One candidate at a time, PBE calculations in FLEUR give the minimum direct gap of 11 crystals that contain gallium, until one reaches 3.0 eV within 0.1 eV. All structures were taken after a relaxation with PBEsol. Below, the mean atomic mass is listed for each candidate. These values are already known.

```
candidate          mean atomic mass (u)
AlGaSbP (P3m1)                       62
Sc2GaN3 (P-3m1)                      34
Ga2BP3 (P3m1)                        41
AlGaInP3 (P3m1)                      51
SrGaGeH (P3m1)                       58
ScGaO3 (P6_3/mmc)                    33
YGaP2 (P3m1)                         55
ZnAl3GaCdO8 (R3m)                    33
GaInO3 (R-3)                         47
Ga2InB2P5 (I-4m2)                    43
Y2ScGaN4 (P2/m)                      44
```

Among crystals that contain gallium, a higher mean atomic mass has mostly gone with a smaller minimum direct gap in earlier results, and the search uses this.

The first candidate is SrGaGeH, with a minimum direct gap of 0.5 eV. This is too low, so a crystal with a lower mean atomic mass is next: ScGaO3, with 33 u. It gives 3.1 eV. With a value this close to the target of 3.0 eV, this crystal is the answer, found after two runs.